**Finding the biaxial strain in the (001) plane that gives AlCo (CsCl type) the wanted volume per atom**

The task is to find the biaxial strain in the (001) plane at which the volume per atom of AlCo (CsCl type) reaches 11.728 Å³, within 0.010 Å³. We answer this with PBE calculations in VASP 6.6.1. Runs can only be done at the following settings: -1, -0.5, 0, +0.5 and +1 %.

Starting at 0 %, we obtain 11.587 Å³. It helps to remember that stretching a crystal usually gives it more volume. Our value is too low, so +1 % is the next setting on the right side, and it gives 11.729 Å³. The result lies within the tolerance, which completes the search.